## A survey of crystals that contain indium in search of a wanted elastic constant C11

The question here is which of 11 crystals that contain indium has an elastic constant C11 of 181 GPa, within 10 GPa. The elastic constant C11 is calculated with PBEsol in the unnamed code, one candidate at a time. Earlier calculations give the mean nearest-neighbour distance for every candidate, as listed in the following table.

| candidate | mean nearest-neighbour distance (Å) |
|---|---|
| GaInTe2 (I4/mcm) | 2.826 |
| In2O3 (R-3) | 2.124 |
| InAuPd2Sn (P3m1) | 2.676 |
| Ga3In2As2P3 (R3m) | 2.423 |
| ZnIn2 (fluorite) | 2.816 |
| YIn4N5 (I4/mmm) | 2.290 |
| Zn2GaIn3O8 (R-3m) | 2.038 |
| AlGa2In2Sb5 (R3m) | 2.685 |
| YSc2InN4 (I4/mmm) | 2.301 |
| MgIn2O4 (spinel) | 2.076 |
| Sc4InN5 (I4/m) | 2.188 |

The choice is guided by a trend seen in earlier results for crystals that contain indium: a larger mean nearest-neighbour distance mostly comes with a lower elastic constant C11.

1. The first candidate is In2O3, and its elastic constant C11 comes out as 266 GPa.
2. The value lies above the target, so the next candidate should have a larger mean nearest-neighbour distance. We choose YSc2InN4 (2.301 Å) and obtain 341 GPa.
3. Against expectation, YSc2InN4 moved away from the target, a reminder that the mean nearest-neighbour distance is only a rough guide. Since the result is too high, we move to InAuPd2Sn, whose mean nearest-neighbour distance of 2.676 Å is larger. Its result is 179 GPa.

This is the crystal we wanted, and the search ended after three runs.